## Pressure as a means of setting the mean nearest-neighbour distance of HfAu2 (I4/mmm)

At which pressure does the mean nearest-neighbour distance of HfAu2 (I4/mmm) reach 2.8740 Å, within 0.0020 Å? This was determined by WC calculations in GPAW 26.7.0. Only the following settings can be computed: 0, 3, 6 and 9 GPa.

A first calculation at 0 GPa gives a value of 2.8910 Å. So far the value is too high. It is known that pressure usually brings the atoms closer together. The search therefore continues with 3 GPa, and the result is 2.8744 Å. As this lies within the tolerance around the target value, 2.8740 Å, the search stops here after two runs.